Hf4CuAu (C2/m): finding the biaxial strain in the (001) plane for a given density

We seek the biaxial strain in the (001) plane at which Hf4CuAu (C2/m) has a density of 13.912 g/cm³ (tolerance 0.020 g/cm³). The density is calculated with MACE-MPA-0, using MACE. We may carry out runs at -3, -2, -1 and 0 % and at no intermediate or additional settings.

We start at 0 % and obtain 13.742 g/cm³. The value so far is too low. Since stretching a crystal usually lowers its density, the next setting to try is −1 %, which gives 13.899 g/cm³. That is close enough to the target, so we stop here.